**Searching gallium vacancies for a wanted defect formation energy**

Our candidates are 15 gallium vacancies. The goal is a defect formation energy of 1.5 eV, within 0.3 eV. Each calculation uses MACE-MPA-0 in MACE and covers one crystal.

From earlier calculations, each candidate has a known outward shift of the neighbours. The table collects them.

```
candidate,crystal structure,defect,mean outward shift of neighbours (Å)
GaIn3N4,P3m1,"Ga vacancy, cell of 31 atoms",0.22
YGa3,P6_3/mmc,"Ga vacancy, cell of 23 atoms",-0.03
TaNbGa6,C2/m,"Ga vacancy (next to 8 Ga, 3 Nb and 1 Ta), cell of 23 atoms",-0.09
GaInAsP,Pm,"Ga vacancy (site 3 of 3), cell of 23 atoms",-0.15
MgAlGaO4,R3m,"Ga vacancy, cell of 27 atoms",0.20
AlGa2N3,Cm,"Ga vacancy (site 1 of 4), cell of 23 atoms",0.18
GaInN2,P3m1,"Ga vacancy (site 1 of 3), cell of 35 atoms",0.38
GaInAs2,P3m1,"Ga vacancy, cell of 35 atoms",-0.19
AlGa4AsP4,Cm,"Ga vacancy (site 3 of 4), cell of 29 atoms",-0.12
Nb3Ga2,P4/mbm,"Ga vacancy, cell of 29 atoms",-0.05
AlGaCu2O4,P-3m1,"Ga vacancy, cell of 31 atoms",0.11
ScGaCu2O4,P-3m1,"Ga vacancy, cell of 31 atoms",0.19
GaAlSb2,R3m,"Ga vacancy, cell of 27 atoms",-0.25
Al2GaBAs4,Pm,"Ga vacancy, cell of 31 atoms",-0.21
GaAgO2,R-3m,"Ga vacancy, cell of 27 atoms",0.24
```

Earlier results give us a rule of thumb for gallium vacancies. When the outward shift of the neighbours is larger, the defect formation energy is mostly higher too. This guides which candidate we try.

1. First up is the Ga vacancy in AlGa4AsP4, with a defect formation energy of 2.8 eV.
2. Too high. The next candidate should have a smaller outward shift of the neighbours. We choose the Ga vacancy in GaAlSb2, whose outward shift of the neighbours is -0.25 Å, and get 1.6 eV.

That is close enough to 1.5 eV. This crystal is the one we wanted.